**Searching crystals of four elements for a wanted elastic constant C13**

Goal: find a crystal among 8 crystals of four elements with an elastic constant C13 of 174 GPa ± 3 GPa. Each candidate gets its own SevenNet-0 run in SevenNet 0.13.0. For each candidate, the volume per atom from earlier calculations is as follows.

```
candidate           volume per atom (Å³)
TiTa3Cr2C6 (P3)                    11.03
ZrHfVO6 (P3m1)                     10.49
AlB3As2N2 (P3m1)                   11.11
Ba2TiPbO6 (P4mm)                   15.08
HfMnIn2Si2 (P-3m1)                 18.45
Al2GaInO6 (P-6m2)                  11.18
Sc2PdPtBi2 (R3m)                   23.20
GaIn2As2P (P3m1)                   26.58
```

Among crystals of four elements, a larger volume per atom has mostly gone with a lower elastic constant C13 in earlier results, so the search uses that as a guide.

First candidate: AlB3As2N2. Its elastic constant C13 comes out at 93 GPa.

That's too low, so next is a crystal with a smaller volume per atom: ZrHfVO6, at 10.49 Å³. It gives 173 GPa.

That matches the target of 174 GPa, and the search is done after two runs.